## Setting biaxial strain in the (100) plane to reach a given density in NbP (I4_1md)

The biaxial strain in the (100) plane giving NbP (I4_1md) a density of 6.303 g/cm³ (within 0.008 g/cm³) is sought. Each run uses PBE in CP2K 2026.2. Runs are available only at -0.75, 0, +0.75 and +1.5 %.

Initial setting 0 %, result 6.415 g/cm³. +1.5 % was chosen next because stretching a crystal usually lowers its density and the value so far is too high. It gives 6.302 g/cm³. That meets the tolerance. No further runs needed. Interpolation between the bracketing runs gives about +1.487 % for 6.303 g/cm³.